This memo describes a search among 17 point defects in crystals that contain indium for a crystal whose defect formation energy is 2.23 eV, within 0.10 eV. Each candidate is calculated in turn with PET-MAD-S 1.6+D3(BJ) in UPET 0.3.1. For each candidate, the outward shift of the neighbours has been calculated before. These values are collected in the table below.

| candidate | crystal structure | defect | mean outward shift of neighbours (Å) |
|---|---|---|---|
| InSe | R3m | In-on-Se antisite (site 2 of 2), cell of 28 atoms | -0.226 |
| GaIn3Se4 | P3m1 | In vacancy (site 1 of 3), cell of 31 atoms | -0.794 |
| AlGaIn2SbAs3 | Pm | As-on-In antisite (next to 2 As and 2 Sb), cell of 32 atoms | -0.074 |
| In2TeSe | P3m1 | In vacancy (site 3 of 4), cell of 31 atoms | -0.590 |
| InCu7O4 | C2/m | Cu vacancy (site 2 of 4), cell of 23 atoms | -0.019 |
| Ga3InTeSe3 | P1 | Se-on-Te antisite (site 1 of 2), cell of 32 atoms | -0.055 |
| InSb3S6 | R3m | S vacancy (site 2 of 6), cell of 29 atoms | -0.088 |
| Y9Sc2InN12 | C2/m | Sc-on-Y antisite (site 3 of 4), cell of 24 atoms | -0.069 |
| AlInCu2Se4 | I-4 | In vacancy, cell of 31 atoms | -0.205 |
| MgGaInTe4 | I-4 | In-on-Ga antisite, cell of 35 atoms | 0.150 |
| LiInTe2 | P3m1 | Te vacancy (next to 1 In and 3 Li), cell of 35 atoms | -0.142 |
| In4As3P | Amm2 | In vacancy (next to 4 As), cell of 31 atoms | -0.304 |
| Ga7InSe7S | P3m1 | Se vacancy (site 1 of 7), cell of 47 atoms | -0.318 |
| Ga2In4As3P3 | Cm | Ga-on-As antisite (next to 3 Ga and 1 In), cell of 24 atoms | -0.045 |
| In2SbAs | P-4m2 | Sb vacancy, cell of 31 atoms | -0.461 |
| Ga2In2Se3S | P3m1 | S-on-Se antisite (site 1 of 3), −0.5% biaxial strain in the (0001) plane, cell of 32 atoms | -0.015 |
| GaInN2 | P3m1 | In-on-Ga antisite (site 1 of 4), cell of 48 atoms | 0.159 |

In earlier results for point defects in crystals that contain indium, the outward shift of the neighbours and the defect formation energy mostly move in opposite directions, so that a larger outward shift of the neighbours tends to mean a lower defect formation energy. The candidates are picked with this in mind.

Starting with the As-on-In antisite in AlGaIn2SbAs3, the calculated defect formation energy is 1.33 eV. Since the value is too low, the next choice is the In-on-Se antisite in InSe, with a smaller outward shift of the neighbours of -0.226 Å. The result is 1.70 eV. A linear estimate from the last two results places the target near an outward shift of the neighbours of -0.444 Å. The closest remaining candidate is the Sb vacancy in In2SbAs (-0.461 Å), which gives 1.88 eV. That is too low. A candidate with a smaller outward shift of the neighbours is needed, so the In vacancy in In2TeSe (-0.590 Å) comes next and gives 2.22 eV. The In vacancy in In2TeSe meets the target with 2.22 eV, after four runs.